Which of 15 crystals that contain boron has a mean nearest-neighbour distance of 2.25 Å, within 0.02 Å? We calculate the mean nearest-neighbour distance for one candidate at a time with LDA in the unnamed code.

For all candidates, the mean atomic mass is known in advance:

```
candidate     structure  mean atomic mass (u)
Fe3CoB2            Fmm2                 41.35
InBN2              P3m1                 38.41
Ga3B3Sb5As           Cm                 77.11
B4Sb3P            P-43m                 54.94
Nb2VB3           I4/mmm                 44.86
Al3B5N8            P3m1                 15.44
Sc3B5N8            P3m1                 18.81
BSb         zinc blende                 66.28
Co2MoB4            Immm                 36.72
B2AsN             P-6m2                 27.64
AlBN2              P3m1                 16.45
In3BN4             P3m1                 51.41
Ga2BP3               Cc                 40.53
Mo6BC3             Amm2                 62.25
Ga2BSbP2             P1                 55.66
```

Earlier results for crystals that contain boron show that those with a higher mean atomic mass mostly have a larger mean nearest-neighbour distance. This guides the choice.

Candidate 1 is Fe3CoB2, with a result of 2.08 Å. This is too low. So a crystal with a higher mean atomic mass is next: B4Sb3P, with 54.94 u. It gives 2.09 Å. This falls short. The next candidate, BSb, has a higher mean atomic mass of 66.28 u. Its result is 2.24 Å. This is the crystal the search looked for.